## A target electron affinity among single layers

Target: an electron affinity of 3.744 eV, within 0.100 eV, among 14 single layers. Candidates were calculated one by one with HSE06@PBE in GPAW. The crystal structures had been relaxed beforehand with PBE.

Previous calculations provide the band gap for every candidate, listed below.

```
candidate    band gap (eV)
MgH2O2                5.00
Pt2SnS6               2.83
BP                    1.37
BaCaBi2S4F2           1.39
GaN                   3.41
S3Br                  0.81
PbI2                  3.20
ZnGeCl6               3.89
YBiI6                 3.86
MgCdCl4               5.52
MgZnCd2Cl8            5.44
Zr2Hf2Se3S5           1.69
CdH2O2                3.90
GaSbTe3               0.45
```

Earlier results for single layers suggest that the electron affinity is mostly smaller where the band gap is larger, and the search uses this as a guide.

The first candidate is BaCaBi2S4F2, with an electron affinity of 4.246 eV. The value is too high, so the next candidate, Zr2Hf2Se3S5, has a larger band gap (1.69 eV). It yields 4.790 eV. The rule of thumb fails for Zr2Hf2Se3S5, whose result moved away from the target. Clearly the band gap is not the whole story, and the search continues. To lower the result, PbI2 is chosen, whose band gap is larger (3.20 eV). Its value is 3.743 eV. So this is the one, and the search is complete after three runs.